Searching among crystals that contain lutetium for a given elastic constant C12

The target is an elastic constant C12 of 65.82 GPa, within 5.00 GPa, among 15 crystals that contain lutetium. Each candidate is calculated separately with PBE in the unnamed plane-wave code.

Known values of formation energy from earlier calculations:

```
candidate          structure  formation energy (eV/atom)
LuYSe2F2                R-3m                       -2.82
LuGaO3                   R3c                       -2.60
LuYAl2O6               P-3m1                       -3.21
LuAl3O6                   R3                       -3.03
LaLu3S4                Pm-3m                       -1.83
Lu2ScAlO6              P-6m2                       -3.34
GdLuIn2              Heusler                       -0.44
LaLuRh6B4             P6/mmm                       -0.68
LuAuSn          half-Heusler                       -0.79
LuNbGe2O8              I-4m2                       -2.27
Lu3PbS4                Pm-3m                       -1.35
RbLuSO                   R3m                       -2.14
Lu3ScAl2Ga2O12            R3                       -2.90
LuScAlBiO6                R3                       -2.68
Lu2Si3N4O3           P-42_1m                       -2.00
```

In earlier results for crystals that contain lutetium, formation energy and elastic constant C12 mostly move in opposite directions, a higher formation energy coming with lower values of elastic constant C12. The next candidate is chosen accordingly. The first result, for LaLu3S4, is 24.52 GPa. That is too low, so a crystal with a lower formation energy comes next: LuGaO3, with -2.60 eV/atom. It gives 143.14 GPa. A linear estimate from the last two results points to a formation energy of about -2.10 eV/atom. The nearest remaining candidate is RbLuSO, at -2.14 eV/atom, which gives 39.96 GPa. Linear estimate from the last two results: a formation energy of about -2.26 eV/atom. Next is LuNbGe2O8, nearest at -2.27 eV/atom, giving 64.20 GPa. With 64.20 GPa, LuNbGe2O8 meets the target of 65.82 GPa after four runs.